This search targets an ionisation energy of 5.626 eV, within 0.030 eV, for ZnBe3Te2S2 (R3m). The variable is the thickness of a film with (11-20) faces, and PBE calculations in Quantum ESPRESSO supply each value. Only the settings 3.8, 5.8, 7.7 and 9.6 Å enter the calculations, so the answer must come from among them.

At 9.6 Å, the first calculation yields 5.377 eV. With the first run at the edge of the range and its value too low, every remaining candidate lies on one side. The search turns to 5.8 Å and obtains 5.617 eV. This is within the tolerance of the target value, so the search ends.